The goal is the biaxial strain in the (001) plane at which Ba2SnO4 (I4/mmm) has a volume per atom of 15.9 Å³, to within 0.1 Å³. Each run uses rigid-ion Morse in LAMMPS. Only -3.6, -2.4, -1.2 and 0 % are open to calculation.

The first setting tried is 0 %. It yields 16.4 Å³. The value so far is too high. Since stretching a crystal usually gives it more volume, the next setting is -1.2 %. It gives 16.1 Å³.

A linear estimate from the last two points gives about -2.0 %. We run the closest available setting, -2.4 %, and get 15.8 Å³. This is within the tolerance. The search ends.